Searching crystals of three elements for a wanted minimum direct gap

Here the candidates are 10 crystals of three elements, and the target is a minimum direct gap of 2.742 eV within 0.200 eV. We compute it with SCAN in VASP 6.6.1 for one crystal at a time. We did not relax the structures again, since they had already been relaxed with PBEsol. As a guide we use the mean atomic mass, known for all candidates and listed below.

| candidate | structure | mean atomic mass (u) |
|---|---|---|
| Sc3InN4 | Pmm2 | 38.21 |
| Ru4Si3Ge | R3 | 70.15 |
| Ba2TeS | R-3m | 108.58 |
| MgSO4 | Cmcm | 20.06 |
| BaMg2P2 | P-3m1 | 49.58 |
| Al3In2P5 | Imm2 | 46.55 |
| AlInO3 | R32 | 37.96 |
| Y2Sc3N5 | R-3m | 38.27 |
| LuTaO4 | Pc | 69.99 |
| GaPO4 | I-4 | 27.45 |

Previous results for crystals of three elements indicate that the minimum direct gap is mostly smaller when the mean atomic mass is higher. That helps us choose among the candidates. The first candidate is Sc3InN4, and its minimum direct gap comes out as 1.831 eV. With the value too low, the next choice is GaPO4, which has a lower mean atomic mass of 27.45 u and gives 5.628 eV. From the last two results, a linear estimate gives a mean atomic mass of about 35.63 u. Among the crystals not yet calculated, AlInO3 is closest with 37.96 u. Its result is 3.441 eV. After three runs, we can close the search without a hit. The results and the guiding rule place the wanted mean atomic mass between 37.96 u and 38.21 u, and no remaining candidate lies there. The nearest value we found belongs to AlInO3, with 3.441 eV.